Which of the crystals of space group P-4m2 that contain phosphorus has the wanted Young's modulus?

Our aim was to find a candidate among 9 crystals of space group P-4m2 that contain phosphorus with a Young's modulus within 2.0 GPa of 77.9 GPa. The calculations were done one crystal at a time in VASP with PBEsol.

From earlier calculations we already know the formation energy for every candidate. These values are shown here:

| candidate | formation energy (eV/atom) |
|---|---|
| In4Sb3P | −0.0758 |
| In3AsP2 | −0.1940 |
| In3CuP2Te2 | −0.2016 |
| AlGa3As2P2 | −0.3935 |
| Al2Ga2Sb3P | −0.1326 |
| Ga3CuP2Te2 | −0.2832 |
| GaAlP2 | −0.4856 |
| Li2Zn2AsP | −0.5216 |
| GaInP2 | −0.2812 |

Among crystals of space group P-4m2 that contain phosphorus, earlier results show that a lower Young's modulus is mostly found where the formation energy is higher. This guided our choice.

The first candidate is GaAlP2, and its Young's modulus comes out as 123.8 GPa. This is too high, so next we tried a crystal with a higher formation energy: In3AsP2, whose formation energy is −0.1940 eV/atom. It gives 78.7 GPa. Since this is within the tolerance of the target, we can stop here.